The density of crystals of space group P3m1 and the search for a target value

Which of 13 crystals of space group P3m1 has a density of 7.18 g/cm³, within 0.20 g/cm³? To answer this, candidates are calculated one after another with PBE+D3(BJ) in VASP.

Below, the table lists the mean atomic mass of each candidate, which is already known.

```
candidate    mean atomic mass (u)
Bi2PSe3                     114.3
VMoSeS3                      53.7
PtWTeS3                     100.5
Cd2Sn2TeS3                   85.8
TiSnTeS3                     65.1
Sb5AsTe3Se3                 108.6
TiPtSe2S2                    77.5
Pt4Te4Se3S                  130.0
SnTeSeO8                     41.2
W2Mo2Se3S5                   79.7
NbPt2Te5Se                  133.3
ZrNbTeS3                     68.0
Zr3SeS5                      57.0
```

Earlier results for crystals of space group P3m1 show that those with a higher mean atomic mass mostly have a higher density. This was used to guide the choice of the next candidate.

For the first candidate, Pt4Te4Se3S, the result is 10.11 g/cm³. The value lies above the target. The next candidate, W2Mo2Se3S5, has a lower mean atomic mass of 79.7 u and gives 7.27 g/cm³. The search stopped here, since this crystal gives the required value within the tolerance.